### Share of W replaced by Ta needed for a chosen density of states near the Fermi level in HfWN2 (P-6)

We look for the share of W replaced by Ta at which HfWN2 (P-6) has a density of states near the Fermi level of 0.23 states/eV per atom. A deviation of up to 0.01 states/eV per atom is accepted. Each run is a PBE calculation with GPAW. Runs can be done at 0, 33.3, 66.7 and 100 % and nowhere else. Any answer has to come from one of these settings.

Run 1 is at 33.3 % and gives 0.17 states/eV per atom. The value is below the target. To find the direction, a second run is made at 0 %. The result is 0.15 states/eV per atom. Wrong direction. A run at 100 %, on the other side, gives 0.37 states/eV per atom. The runs at 33.3 % and 100 % lie on either side of the target. A run at 66.7 %, between them, gives 0.23 states/eV per atom. The result falls within the tolerance. The search is done, with four runs in total.

All runs from this page are collected here. They appear in the order they were made.

| share replaced (%) | DOS within 0.4 eV of the Fermi level (states/eV per atom) |
|---|---|
| 33.3 | 0.17 |
| 0 | 0.15 |
| 100 | 0.37 |
| 66.7 | 0.23 |